At what thickness of a film with (11-20) faces does TiTaCN (R3m) get a work function of 3.945 eV, within 0.007 eV? Calculations with PBEsol in VASP answer that. Settings other than 4.6, 6.1, 7.7 and 9.2 Å could not be run, so only those values are covered.

I began at 7.7 Å and got 3.688 eV. That is too low, and one run doesn't show which way to go, so the second run is at 4.6 Å. It gives 3.947 eV. Close enough: the result is within tolerance, and two runs were needed in total.